Which biaxial strain in the (001) plane gives Ba2ScNbO6 (P4/mmm) the wanted mean nearest-neighbour distance

The task is to find the biaxial strain in the (001) plane at which Ba2ScNbO6 (P4/mmm) has a mean nearest-neighbour distance of 2.175 Å, to within 0.003 Å. The calculations use PBEsol in VASP 6.6.1. The choice of settings is limited to 0, +1.5, +3 and +4.5 %.

The search begins at 0 %, with a result of 2.167 Å.

It is known that stretching a crystal usually moves its atoms apart. The value so far is too low, so the next run uses +1.5 %, with a result of 2.181 Å. The target of 2.175 Å falls between the results for 0 % and +1.5 %. These are neighbouring settings, and no setting between them is available. Neither result is close enough. The nearest is +1.5 %, with 2.181 Å, and a straight line between the two results reaches the target at roughly +0.9 %.